**Screening crystals that contain gallium for a target band gap**

Question: which of 10 crystals that contain gallium has a band gap of 0.457 eV, within 0.030 eV? The band gap is calculated with rev-vdW-DF2 in VASP, one candidate at a time. Earlier calculations give the formation energy of each candidate:

```
candidate           formation energy (eV/atom)
GaSnBiTe4 (R3m)                          -0.21
GaTe (C2/m)                              -0.33
Ga2In2SbN3 (P3m1)                        -0.13
GaB3P2N2 (P-6m2)                          0.11
Sc2GaBN4 (Pmm2)                          -0.49
Al2GaSb3As4P2 (Cm)                       -0.12
Ga6Se5S (Cm)                             -0.59
AlGaBN3 (Cmcm)                           -0.71
KNaAlGaTe4 (I222)                        -0.69
GaSb3Te2S4 (Cm)                          -0.31
```

Since a higher formation energy has mostly meant a smaller band gap for crystals that contain gallium in earlier results, the next candidate is picked by its formation energy. GaSnBiTe4 comes first. Its band gap is 0.000 eV. The result is too low. Next comes GaTe, whose formation energy is lower (-0.33 eV/atom). It gives 0.673 eV. The linear estimate from the last two results is a formation energy of about -0.29 eV/atom. The closest remaining candidate is GaSb3Te2S4, at -0.31 eV/atom: 0.466 eV. This crystal is the one the search was looking for.